The aim is the strain along [1-100] under uniaxial stress giving Sn4Se3S5 (R3m) a minimum direct gap of 0.285 eV, within 0.009 eV, found by LDA calculations in CP2K. Values exist only at -2.25, -1.5, -0.75 and 0 %, with no intermediate settings.

At −0.75 % the result is 0.409 eV. As the value is too high and the trend unknown, a second run at −2.25 % yields 0.284 eV. This is within the tolerance of the target, and the search ends.